Among 12 crystals that contain aluminium, one with an electronic permittivity of 7.96, within 0.20, is sought. Candidates are calculated one at a time with LDA in VASP. Known values of band gap from earlier calculations:

| candidate | structure | band gap (eV) |
|---|---|---|
| AlAuO2 | R-3m | 0.76 |
| ScAlCu2O4 | P-3m1 | 2.06 |
| Al3As2P | I-4m2 | 1.31 |
| AlCuO2 | R-3m | 2.16 |
| InAlN2 | P-6m2 | 0.84 |
| LaYAl2O6 | R32 | 4.49 |
| Al2GaP3 | P3m1 | 1.39 |
| Al2CS | P3m1 | 1.56 |
| ScAlO3 | R32 | 4.34 |
| ScAlO3 | R-3 | 4.45 |
| ScAlInN3 | P3m1 | 1.58 |
| YAl3O6 | R3 | 5.15 |

The choice is guided by earlier results for crystals that contain aluminium: where the band gap is larger, values of electronic permittivity are mostly lower.

The search starts with ScAlO3 (R32): 4.13. That is too low, so a crystal with a smaller band gap comes next: Al3As2P, with 1.31 eV. It gives 9.11. A linear estimate from the last two results points to a band gap of about 2.01 eV. The nearest remaining candidate is ScAlCu2O4, at 2.06 eV, which gives 5.90. The last two results, joined by a straight line, suggest a band gap of about 1.58 eV. Among the rest, ScAlInN3 (1.58 eV) is nearest. It gives 8.08. This crystal is the one looked for, found after four runs.